### Screening crystals of three elements for a target refractive index

Out of 9 crystals of three elements, I wanted one whose refractive index came to 1.52 within 0.02. I ran PW91 calculations in VASP 6.6.1, one candidate after another. Before these runs, the structures had already been relaxed with PBEsol. I started from the minimum direct gap values that earlier calculations had produced for the candidates:

| candidate | structure | minimum direct gap (eV) |
|---|---|---|
| ScAlO3 | R3c | 4.867 |
| SrCaF4 | R-3m | 7.308 |
| BaHF | half-Heusler | 3.888 |
| CaPbF4 | R-3m | 4.942 |
| SrHF | half-Heusler | 4.750 |
| ScAlN2 | R3m | 3.206 |
| CdHF | half-Heusler | 2.349 |
| LiHS | Ama2 | 3.388 |
| ZnHF | half-Heusler | 2.113 |

Earlier results for crystals of three elements showed that those with a larger minimum direct gap mostly had a lower refractive index, so I used that to guide the choice.

First I calculated ZnHF. Its refractive index was 2.25. That was too high, so I took a crystal with a larger minimum direct gap next: CaPbF4, with a minimum direct gap of 4.942 eV. It gave 1.68. The result was above the target, so the next candidate needed a larger minimum direct gap. I chose SrCaF4 (7.308 eV), which gave 1.51. With this crystal inside the tolerance, the search was complete after three runs.